Among 13 crystals of space group Immm, we look for one with a shear modulus of 79 GPa ± 3 GPa. Candidates are calculated one by one with MACE-MPA-0 in MACE 0.3.16.

From earlier calculations, the candidates have the following volumes per atom:

| candidate | volume per atom (Å³) |
|---|---|
| Mg3Zn2O5 | 9.9 |
| Y2TaNbO8 | 13.7 |
| Ni3CuSn2 | 14.9 |
| Ca2Mg2CdO5 | 12.2 |
| Co2PdSi6 | 13.9 |
| Hf2AlSi2 | 16.5 |
| Mn3Ga4 | 14.4 |
| Mn2Ni5 | 11.5 |
| Sr2Hf2SiCl5 | 24.4 |
| CoPt2Si6 | 15.2 |
| Sc3SN2 | 13.3 |
| Co4Rh | 11.8 |
| ZrIn2N3 | 13.2 |

Earlier results for crystals of space group Immm show that those with a larger volume per atom mostly have a lower shear modulus. This guides the choice. The first candidate is CoPt2Si6, with a shear modulus of 30 GPa. The value is too low. Moving to a smaller volume per atom, we take Mg3Zn2O5, whose volume per atom is 9.9 Å³, and obtain 84 GPa. The last two results, joined by a straight line, point to a volume per atom of roughly 10.4 Å³. Among those left, Mn2Ni5 is closest at 11.5 Å³, and its result is 77 GPa. This is the crystal the search was looking for. It took three runs.